## Selecting, from films with (11-20) faces, a crystal of given surface energy

Calculations with PBEsol in the unnamed code are used to find, among 10 films with (11-20) faces, a crystal with a surface energy of 0.290 J/m², within 0.070 J/m². The candidates are treated one at a time. Previous calculations have established the mean nearest-neighbour distance of each candidate. The table below presents these values.

| candidate | crystal structure | film | mean nearest-neighbour distance (Å) |
|---|---|---|---|
| Cd4TeS3(11-20) | R-3m | 7.8 Å | 2.5710 |
| Mn3Cd2Te5(11-20) | R3m | 9.0 Å | 2.6832 |
| Ga2SbAs(11-20) | R3m | 10.4 Å | 2.4907 |
| ZnSnTeSe(11-20) | R3m | 4.1 Å | 2.5487 |
| CoPd(11-20) | WC type | 8.0 Å | 2.4217 |
| AlInSbAs(11-20) | P3m1 | 13.0 Å | 2.5421 |
| ZnCdSe2(11-20) | P3m1 | 10.3 Å | 2.4601 |
| TaSiC2(11-20) | R3m | 4.8 Å | 1.8860 |
| V3Al2WC2(11-20) | P3m1 | 5.8 Å | 2.1280 |
| GaInSbAs(11-20) | P3m1 | 10.7 Å | 2.5337 |

Among films with (11-20) faces, a larger mean nearest-neighbour distance has generally been found to accompany a lower surface energy in earlier results. The selection of candidates is guided accordingly.

The first candidate is CoPd(11-20), with a surface energy of 2.101 J/m². To lower the result, a candidate with a larger mean nearest-neighbour distance is selected, namely Mn3Cd2Te5(11-20) (2.6832 Å). It yields 0.322 J/m². As this value is within the tolerance of the target, the search is concluded, and this crystal is the one sought.